Using r2SCAN+D3(BJ) in VASP, we compute the effective electron mass of 13 crystals that contain arsenic one by one until a candidate reaches 0.354 mₑ within 0.020 mₑ. The crystal structures come from a prior relaxation with r2SCAN.

For each candidate, the minimum direct gap is known from earlier calculations, as the following table shows.

```
candidate	structure	minimum direct gap (eV)
In3As2P	Pmm2	0.351
Ga3In2As4P	R3m	0.386
Al5As4P	R3m	2.591
MgSnAsP	I2_12_12_1	1.358
ZnAg2HgAs2S6	P1	1.855
CdAg2HgAs2S6	P1	1.724
Al4Ga2Sb5As	Cm	0.834
Al2Ga2InAs5	Cm	1.277
Al5Sb3As2	R3m	0.819
In6AsP5	C222	0.865
Ga5As4P	R3m	1.131
MgSiAsP	I2_12_12_1	1.560
AlGaIn4As6	Cm	0.455
```

In earlier results for crystals that contain arsenic, crystals with a larger minimum direct gap mostly show a larger effective electron mass. The search relies on this trend.

1. For In6AsP5, the first candidate, the calculation gives 0.062 mₑ.
2. To bring the value up, we move to ZnAg2HgAs2S6, which has a larger minimum direct gap (1.855 eV). Its result is 0.572 mₑ.
3. From a straight line through the two most recent results, the target corresponds to a minimum direct gap of about 1.432 eV. The closest remaining crystal is MgSnAsP (1.358 eV), with a result of 0.126 mₑ.
4. A linear estimate from the last two results places the target near a minimum direct gap of 1.612 eV. The nearest remaining candidate, MgSiAsP with 1.560 eV, yields 0.345 mₑ.

This crystal is therefore the one we look for, and the search ends.